Finding the biaxial strain in the (100) plane that gives Y2AgGe2 (P4/mbm) the wanted mean nearest-neighbour distance

For Y2AgGe2 (P4/mbm), we search for the biaxial strain in the (100) plane that gives a mean nearest-neighbour distance of 2.7022 Å, within 0.0009 Å. Each run uses PET-OMAD-S in UPET. We can run the calculations only at -1, 0, +1 and +2 %.

Starting at 0 %, we obtain 2.7160 Å. So far the result is too high. We know that stretching a crystal usually moves its atoms apart, so the next run uses −1 % and gives 2.7019 Å. This meets the target of 2.7022 Å within the tolerance, which ends the search after two runs. Interpolation between the runs places an exact 2.7022 Å at roughly −0.98 %.